Among 10 crystals that contain scandium, I wanted one with a density of 4.24 g/cm³, to within 0.20 g/cm³. The density was calculated with LDA+U in VASP 6.6.1 for one candidate at a time. The candidates, with their known mean atomic mass:

```
candidate	structure	mean atomic mass (u)
ScMn2BiO6	R3	46
ScTaPb2O6	Amm2	74
ScPb2SbO6	Amm2	68
Sc2O3	P-3m1	28
ScVPb2O6	Amm2	61
Sc2Ti2Se7	C2/m	67
Sc2Ti2O7	C2/m	27
Sc2Ti2S7	C2/m	37
ScIn3	Cu3Au type	97
ScNbPb2O6	Amm2	65
```

Earlier results for crystals that contain scandium show that those with a higher mean atomic mass mostly have a higher density. I used this to guide the choice.

1. First candidate: ScMn2BiO6, with 6.79 g/cm³.
2. To bring the value down I chose Sc2O3, with a lower mean atomic mass (28 u). It gives 4.34 g/cm³.

That is close enough to 4.24 g/cm³, so the search ends with this crystal.